Searching crystals of three elements for a target elastic constant C33

The elastic constant C33 should be 67.07 GPa, within 0.90 GPa. Candidates: 10 crystals of three elements, calculated in turn with rev-vdW-DF2 in VASP 6.6.1.

Earlier calculations give the volume per atom of each candidate:

| candidate | volume per atom (Å³) |
|---|---|
| Cd3H4O5 (P-3m1) | 10.8 |
| WSeS (R3m) | 19.2 |
| ReSeS (R3m) | 18.7 |
| HgGeSe (P3m1) | 25.7 |
| BiSbSe3 (R3m) | 28.0 |
| TiTaS4 (P-3m1) | 18.9 |
| WMoSe4 (P-6m2) | 20.6 |
| TiSeS (P-3m1) | 20.0 |
| As2Te2Se (R-3m) | 26.6 |
| Al2TeSe (R3m) | 28.2 |

Earlier results for crystals of three elements show that those with a larger volume per atom mostly have a lower elastic constant C33. This guides the choice of the next candidate. Run 1, WSeS: 47.35 GPa. Too low. Cd3H4O5, whose volume per atom is 10.8 Å³, is smaller in volume per atom and gives 67.48 GPa. The result is close enough to 67.07 GPa, and the search ends with this crystal.